The question for this entry: at which biaxial strain in the (001) plane does the density of WMoSb2P2 (Cm) reach 9.170 g/cm³, within 0.030 g/cm³? We answer it with PBEsol calculations in CP2K 2026.2. Runs are possible only at -2.4, -1.2, 0, +1.2 and +2.4 %.

At 0 % the result is 9.030 g/cm³.

The current result is too low. It helps to recall that stretching a crystal usually lowers its density. Following that, we moved to −1.2 %, with a result of 9.160 g/cm³.

That meets the target of 9.170 g/cm³ within the tolerance, so no further runs are needed.